To identify which of 11 crystals of three elements has a volume per atom of 23.084 Å³, within 0.600 Å³, candidates are calculated singly with HSE06 in the unnamed code. For every candidate, the mean atomic mass is known in advance, as listed here.

| candidate | structure | mean atomic mass (u) |
|---|---|---|
| Pt4SiGe | P4/mmm | 146.84 |
| Al3Co4Si | R3 | 43.10 |
| ZnCd5Se6 | C2 | 91.77 |
| NaGaTe2 | I-42d | 86.98 |
| Al3NiCu2 | P4/mmm | 44.46 |
| LiGaSe2 | I-42d | 58.65 |
| Cu2GeO3 | Cm | 41.29 |
| SrCdO2 | P4/mmm | 58.01 |
| SrWS4 | I4_1/a | 66.62 |
| CuScO2 | R-3m | 35.12 |
| BaTaO3 | cubic perovskite | 73.26 |

Among crystals of three elements, those with a higher mean atomic mass have mostly had a larger volume per atom in earlier results, and the search uses this as a guide. For NaGaTe2, the first candidate, the volume per atom comes out as 34.197 Å³. With the result too high, the search turns to a lower mean atomic mass. Al3Co4Si, with 43.10 u, gives 11.314 Å³. Drawing a straight line through the two latest results gives a mean atomic mass of roughly 65.67 u. Among the candidates left, SrWS4 (66.62 u) is closest and gives 26.622 Å³. From a straight line through the last two results, the target corresponds to a mean atomic mass of about 61.18 u. The nearest candidate left is LiGaSe2, with 58.65 u. It gives 23.413 Å³. This matches the target within the tolerance, so this crystal is the one sought.